Our target is an electron affinity of 1.744 eV for CsRbCl2 (P-3m1), within 0.008 eV, and the setting to vary is the thickness of a film with (10-10) faces. Each run is a PBEsol calculation in GPAW. Any answer has to come from a short list, since runs are available at 4, 8, 12 and 16 Å and nowhere in between.

At 4 Å, the starting point, the result is 1.466 eV. The search began at an extreme setting, and the result came out too low. That leaves settings on one side only. Trying 12 Å next gives 1.745 eV. That lies within the tolerance, and no further runs are needed.